The biaxial strain in the (001) plane giving TiNb3Co8 (P-4m2) a density of 8.920 g/cm³ (within 0.007 g/cm³) is sought. Each run uses PBE in Quantum ESPRESSO 7.5. Runs are available only at -1.5, -1, -0.5 and 0 %.

Initial setting -1 %, result 8.875 g/cm³.

Because stretching a crystal usually lowers its density, a value that is too low calls for a step toward -1.5 %. Run at -1.5 %: 8.923 g/cm³.

That meets the tolerance. No further runs needed.

By interpolation, 8.920 g/cm³ falls at roughly -1.469 %.